The question to be answered is which of 12 crystals that contain vanadium has a density of 7.05 g/cm³, within 0.20 g/cm³. The density is calculated for one candidate at a time with r2SCAN in VASP.

Below, each candidate is listed together with its known mean atomic mass.

| candidate | structure | mean atomic mass (u) |
|---|---|---|
| TaVN2 | P4/mmm | 64.98 |
| V2O | C222 | 39.29 |
| Hf2TiVO8 | Pmm2 | 48.65 |
| Zr3VC2N2 | R3m | 47.08 |
| Zr2V2C3N | R-3m | 41.80 |
| VPdGe | P4/nmm | 76.66 |
| HfV3N4 | I4/mmm | 48.42 |
| Li6VBr7Cl | I4mm | 45.82 |
| HfVIr6 | Fm-3m | 172.84 |
| VSi2 | Fddd | 35.70 |
| VNiSi | half-Heusler | 45.91 |
| TiVNiGe | Pmn2_1 | 57.53 |

Among crystals that contain vanadium, a higher mean atomic mass has mostly been found to go with a higher density. The choice of candidates is guided accordingly.

The first candidate is V2O, and its density is found to be 5.91 g/cm³. A value below the target calls for a crystal with a higher mean atomic mass. The choice falls on Hf2TiVO8 (48.65 u), which yields 6.47 g/cm³. A straight line through the last two results puts the target at a mean atomic mass of about 58.34 u. Of the remaining candidates, TiVNiGe comes nearest (57.53 u), and it gives 6.99 g/cm³. This crystal is therefore the one sought, and the search is ended.